We want to find, among 8 crystals of space group P-6 that contain phosphorus, one whose formation energy is -0.46 eV/atom to within 0.01 eV/atom. Each candidate is calculated in turn with PBE in the unnamed code.

Earlier calculations already give the volume per atom of each candidate, as listed in the table below.

```
candidate    volume per atom (Å³)
Mn3Co3SbAsP                  13.2
GaNi6SnP                     12.6
Mn3Ni3BiP2                   13.5
Mn3Pt3SbP2                   16.0
Mn3Ni3AsP2                   11.9
Mn3Ni3SbP2                   12.7
Mn3Cu3SbP2                   14.0
Mn3Ni3GeP2                   12.0
```

The choice is guided by a pattern seen in earlier results for crystals of space group P-6 that contain phosphorus: a larger volume per atom mostly comes with a higher formation energy.

1. Starting with Mn3Pt3SbP2, the formation energy is -0.24 eV/atom.
2. That is too high, so a crystal with a smaller volume per atom is next: Mn3Cu3SbP2, whose volume per atom is 14.0 Å³. It gives -0.04 eV/atom.
3. Contrary to the rule of thumb, Mn3Cu3SbP2 takes us further from the target, which shows that the volume per atom alone does not decide the outcome. We carry on from here. Because the result is too high, we choose Mn3Ni3AsP2 next, whose volume per atom of 11.9 Å³ is smaller. Its value is -0.46 eV/atom.

This crystal therefore fulfils the search, which ends after three runs.